Biaxial strain in the (0001) plane needed to reach a target minimum direct gap for SiS2 (CdI2 type)

Sought here is the biaxial strain in the (0001) plane that gives SiS2 (CdI2 type) a minimum direct gap of 1.903 eV within 0.007 eV. The values come from LDA in ABINIT 10.8.3. Runs are possible only at -1.5, 0, +1.5 and +3 %.

First run: 0 %, giving 1.859 eV. One point cannot show which way raises the value, so a second run is made at −1.5 %: 1.907 eV. This falls within the tolerance, so the search for 1.903 eV ends with two runs.